## Screening crystals of space group C2/m by Debye temperature

This search looks for a Debye temperature of 306.5 K, within 10.0 K, among 11 crystals of space group C2/m, calculating one candidate at a time with PET-OMAD-S in UPET. The candidates and their known mean atomic masses:

\begin{tabular}{lr}
\hline
candidate & mean atomic mass (u) \\
\hline
Na3LuY2S6 & 51.18 \\
MgAu2SnSe4 & 106.60 \\
BaSrCd4As4 & 97.43 \\
Cu6Pt & 82.34 \\
InCuTe2 & 108.39 \\
AlGaS3 & 38.58 \\
ZnIn & 90.10 \\
Ge4TeSe2S & 76.02 \\
Lu2Si2O7 & 47.10 \\
ZrTa3C4 & 85.26 \\
NaLi2Y3S6 & 41.33 \\
\hline
\end{tabular}

Among crystals of space group C2/m, earlier results link a higher mean atomic mass to a lower Debye temperature in most cases. The search uses this.

The first run, on NaLi2Y3S6, yields 354.9 K. Above the target. Next is Lu2Si2O7, whose mean atomic mass is higher at 47.10 u, giving 445.4 K. The result for Lu2Si2O7 moved away from the target, against the rule of thumb, so the mean atomic mass is not all that counts. The search goes on. A higher mean atomic mass should lower the result, so Ge4TeSe2S (76.02 u) follows and gives 284.0 K. The value falls short of the target, which points to a lower mean atomic mass. Na3LuY2S6, with 51.18 u, gives 309.9 K. This is the crystal the search was looking for.